Searching crystals of three elements for a target minimum direct gap

Which of 14 crystals of three elements has a minimum direct gap of 1.844 eV, within 0.100 eV? The minimum direct gap is calculated with SCAN in GPAW for one candidate at a time. Structural relaxation preceded these calculations and was performed with PBEsol.

The mean atomic mass of each candidate is already known and is listed below.

```
candidate	structure	mean atomic mass (u)
Ca2PI	R-3m	59.5
Be2CdS3	I-4m2	37.8
InAlN2	I-42d	42.5
GaInAs2	P-4m2	83.6
Hf3SnO8	P-4m2	65.2
SrLi4P2	R-3m	25.3
Cd2SeS	P3m1	84.0
Pb2SeS	R-3m	131.4
GeSnO4	Pmn2_1	42.6
Li4SiO4	P-1	13.3
YAlN2	P3m1	36.0
Ga4AsP3	P-43m	55.8
Cd2TeSe	P-4m2	107.8
Cs2PdC2	P-3m1	79.3
```

Within crystals of three elements, earlier results link a higher mean atomic mass to a smaller value of minimum direct gap in most cases. The candidates are chosen accordingly. Starting with Ca2PI, the minimum direct gap is found to be 2.179 eV. To bring the value down, the next candidate is Hf3SnO8, with a higher mean atomic mass of 65.2 u. Its result is 3.266 eV. Against the rule of thumb, the result for Hf3SnO8 lies further from the target. The mean atomic mass alone does not determine the outcome, so the search proceeds. Because the result is too high, Cd2TeSe is calculated next. Its mean atomic mass of 107.8 u is higher, and it yields 0.822 eV. From a linear estimate, the target corresponds to a mean atomic mass of about 90.0 u. The search continues with Cd2SeS, whose mean atomic mass of 84.0 u is nearest, and obtains 1.144 eV. To raise the value, the next candidate is Cs2PdC2, with a lower mean atomic mass of 79.3 u. Its result is 1.869 eV. This crystal matches the target 1.844 eV, so the search stops here after five runs.